Screening crystals of space group P-3m1 for density

Which of 15 crystals of space group P-3m1 has a density of 4.981 g/cm³, to within 0.500 g/cm³? The density is obtained candidate by candidate from WC calculations in SIESTA 5.4.2.

The candidates and their previously known mean atomic mass are as follows.

```
candidate,mean atomic mass (u)
LuYN2,73.0
Na2LiF3,18.3
HfTa2C3,96.1
Na2Li,17.6
Pb3Te2S,151.5
Ge3Te2S,84.2
RbAgI2,111.8
In2Au9Sn,176.8
Na3I2Br,67.1
CuAuSn2,124.5
Sn3Te2S,107.2
Hf3TiNb2N6,71.1
ScGaCu2O4,38.2
ScInCu2O4,43.9
Ru5Mo,100.2
```

In earlier work on crystals of space group P-3m1, crystals with a higher mean atomic mass were mostly found to have a higher density. The search uses this tendency to select candidates. For the first candidate, Hf3TiNb2N6, the calculation gives 10.870 g/cm³. The value lies above the target. The search therefore moves to Na2Li, with a lower mean atomic mass of 17.6 u, and obtains 0.925 g/cm³. The last two results, taken on a straight line, point to a mean atomic mass of about 39.4 u. The closest remaining crystal, ScGaCu2O4 with 38.2 u, gives 5.359 g/cm³. This crystal thus meets the target of 4.981 g/cm³ within the tolerance and ends the search after three runs.